This memo sets out a search for the pressure giving In5Bi3 (I4/mcm) a mean nearest-neighbour distance of 3.176 Å within 0.006 Å, using PBE calculations in CP2K. For this study, calculations are possible at 0, 1, 2 and 4 GPa and at no other setting.

The initial run was made at 2 GPa and gave 3.221 Å.

With the current result too high, the search moves to 4 GPa, because pressure usually brings the atoms closer together. The new value is 3.177 Å.

The value falls within tolerance, which concludes the search after two runs.